### Search over strain along [010] under uniaxial stress for a wanted band gap of SnSeS (Cc)

The aim was to find the strain along [010] under uniaxial stress at which the band gap of SnSeS (Cc) reached 3.155 eV, within 0.005 eV. Calculations with PBE0 in PySCF were used to answer this. These calculations started from structures that had already been relaxed with r2SCAN. Runs were possible only at the following settings: -1.6, -0.8, 0, +0.8 and +1.6 %.

Starting at 0 %, the calculated value was 3.204 eV. As the value exceeded the target and one run could not show the direction, a second run was made at +1.6 %. It returned 3.249 eV.

A straight line through the last two runs reached the target at about -1.74 %. The nearest setting available was -1.6 %, which gave 3.158 eV. This was within the tolerance of the target, and the search ended after three runs.